Task: among 10 point defects in crystals that contain oxygen, find one with a change in volume per atom of 4.85 % ± 0.40 %. Candidates are calculated one by one with LDA in Quantum ESPRESSO. Values of distance to the site's neighbours for the candidates are known from earlier calculations and are given in the following table.

| candidate | crystal structure | defect | mean distance to neighbours (Å) |
|---|---|---|---|
| LiAlO2 | R-3m | Cd-doped, cell of 64 atoms | 2.27 |
| ZrO2 | P4_2/nmc | P-doped, cell of 24 atoms | 2.64 |
| ZnCuO2 | P-4m2 | 25% Ga, +1% biaxial strain in the (001) plane | 1.86 |
| CuO | P4_2/mmc | 25% N | 1.87 |
| Nb2CO | P-62m | 5.56% Hf | 2.19 |
| SrTiO3 | I4/mcm | 4.17% N | 1.93 |
| TiSi2O6 | C222 | 4.17% F | 1.75 |
| Na2TaZnO4 | P-6m2 | 25% N | 2.02 |
| BaNbO3 | P6_3/mmc | Cs-doped, cell of 30 atoms | 2.95 |
| GaInO3 | P6_3/mmc | Sn-doped, cell of 30 atoms | 2.10 |

Previous results show that, for point defects in crystals that contain oxygen, the distances to the site's neighbours and changes in volume per atom mostly rise together: a larger distance to the site's neighbours goes with a larger change in volume per atom. The choice was made accordingly.

1. The search begins with Nb2CO with 5.56% Hf, which gives 0.44 %.
2. The value falls short of the target. A larger distance to the site's neighbours is chosen, that of P-doped ZrO2 (2.64 Å), giving 7.55 %.
3. This is too high, so a crystal with a smaller distance to the site's neighbours is taken next: Cd-doped LiAlO2, with 2.27 Å. It gives 4.99 %.

This crystal is the one sought, and the search ends here.